Among 8 crystals that contain calcium, which one reaches a minimum direct gap of 1.9 eV, within 0.1 eV? Calculations with BLYP in SIESTA go through them one at a time. The structures used here had been relaxed beforehand with a different method, r2SCAN. For every candidate, the mean atomic mass is known in advance, as the table shows.

```json
[
  {"candidate": "CaMoO4", "structure": "I4_1/a", "mean atomic mass (u)": 33},
  {"candidate": "Ca2PbO4", "structure": "Pbam", "mean atomic mass (u)": 50},
  {"candidate": "SrCaCd4P4", "structure": "C2/m", "mean atomic mass (u)": 70},
  {"candidate": "Ca2GeO4", "structure": "Pbam", "mean atomic mass (u)": 31},
  {"candidate": "SrCaTi2O6", "structure": "I-42m", "mean atomic mass (u)": 32},
  {"candidate": "Ca2SnO4", "structure": "Pbam", "mean atomic mass (u)": 38},
  {"candidate": "Ca2HfO4", "structure": "Pbam", "mean atomic mass (u)": 46},
  {"candidate": "SrCaCd4As4", "structure": "C2/m", "mean atomic mass (u)": 88}
]
```

For crystals that contain calcium, earlier data suggest the mean atomic mass and the minimum direct gap mostly move in opposite directions: a higher mean atomic mass usually means a smaller minimum direct gap. This steers the search.

We start with Ca2HfO4. Its minimum direct gap comes out at 3.9 eV. Too high, so the next pick has a higher mean atomic mass. That is SrCaCd4As4, at 88 u, and it comes out at 0.3 eV. A straight line through the last two results puts the target at a mean atomic mass of about 69 u. Of the crystals left, SrCaCd4P4 comes nearest, at 70 u, and gives 0.9 eV. Below target. Next is Ca2PbO4, chosen for its lower mean atomic mass (50 u), and it gives 1.8 eV. This crystal meets the target, so the search is done.